For ZnO (P4_2/mnm), we searched for the biaxial strain in the (001) plane yielding a density of 5.333 g/cm³ within 0.007 g/cm³, with each run calculated at the vdW-DF-cx level in SIESTA 5.4.2. Runs can be carried out only at 0, +1, +2 and +3 %, with no intermediate settings.

At 0 %, the initial run returns 5.370 g/cm³. It is known that stretching a crystal usually lowers its density. As the value reached so far is too high, the search moves to the side this points to, where +2 % gives 5.272 g/cm³.

From a straight line through the last two points, the target should lie at roughly +0.8 %. The run at +1 %, the nearest setting available, yields 5.329 g/cm³. The value is within the tolerance, which ends the search.